Using rSCAN in VASP 6.6.1, I search for the pressure that gives AlGa3B2N6 (Cm) a band gap of 3.28 eV, with a tolerance of 0.01 eV. The geometries come from a prior relaxation carried out with r2SCAN. Runs are possible at 0, 2.5, 5 and 10 GPa, and at no settings outside this list.

Starting at 0 GPa, I get 3.23 eV. Run one was made at the extreme setting and fell short of the target. With the remaining settings all on one side, 2.5 GPa came next. Its result was 3.28 eV. That is within the tolerance, so the search stops here.